**Strain along [1-100] under uniaxial stress needed for a given volume per atom in NbN (NiAs type)**

We search for the strain along [1-100] under uniaxial stress that brings the volume per atom of NbN (NiAs type) to 10.862 Å³. The tolerance is 0.005 Å³. All runs use MACE-MPA-0 in MACE. Runs are possible only at -0.8, 0, +0.8 and +1.6 %.

A run at 0 % comes first. It gives 10.896 Å³. The value so far is too high. We know that stretching a crystal usually gives it more volume. This points to −0.8 % as the next setting. It gives 10.864 Å³. The tolerance is met, so the search ends. It took two runs in total.